**Crystals of three elements: selection by shear modulus**

Calculations with PET-OMAD-S in UPET 0.3.1 are made for one candidate after another, to find which of 12 crystals of three elements has a shear modulus of 21.47 GPa within 3.00 GPa.

For each candidate, previous calculations provide the mean nearest-neighbour distance, as shown below.

| candidate | mean nearest-neighbour distance (Å) |
|---|---|
| Sr2TeSe (P4/mmm) | 3.210 |
| Ru4Si3Ge (R3) | 2.392 |
| Ba2SeS (P4/mmm) | 3.228 |
| Al3CoRh2 (P-3m1) | 2.504 |
| Al4Sb3P (Pmm2) | 2.523 |
| Hf3Ge3N8 (P-6) | 1.902 |
| AlBAs2 (P-4m2) | 2.216 |
| GaInS3 (R3c) | 2.415 |
| Zr3CN2 (Immm) | 2.286 |
| Al3In2P5 (R3m) | 2.409 |
| BaSrF4 (P4/mmm) | 2.548 |
| AlInSe3 (R-3) | 2.568 |

Within crystals of three elements, earlier data show that crystals with a larger mean nearest-neighbour distance mostly have a lower shear modulus. This is used to direct the search.

The calculation for Al4Sb3P, the first candidate, gives a shear modulus of 29.66 GPa. Since the result is too high, BaSrF4 is chosen next for its larger mean nearest-neighbour distance of 2.548 Å. The result is 26.82 GPa. As the value is above the target, AlInSe3 is tried next, having a larger mean nearest-neighbour distance (2.568 Å). It yields 25.57 GPa. This is too high, so a crystal with a larger mean nearest-neighbour distance is taken next: Sr2TeSe, whose mean nearest-neighbour distance is 3.210 Å. It gives 22.92 GPa. With the target at 21.47 GPa, this result is close enough, and the search concludes with this crystal.